**Biaxial strain in the (0001) plane and the density of Si3Sn5 (P3m1)**

The target was a density of 4.688 g/cm³, within 0.009 g/cm³, for Si3Sn5 (P3m1), to be reached by choosing the biaxial strain in the (0001) plane. The calculations were done with MACE-MPA-0 in MACE. Only -1.5, -0.75, 0, +0.75 and +1.5 % were available as settings for the runs.

A first run was made at 0 %, giving 4.782 g/cm³.

The value so far was too high. Since stretching a crystal usually lowers its density, the next run used +1.5 %, which gave 4.688 g/cm³.

The run at +1.5 % gave 4.688 g/cm³, close enough to 4.688 g/cm³, so no further runs were made. The search took two runs.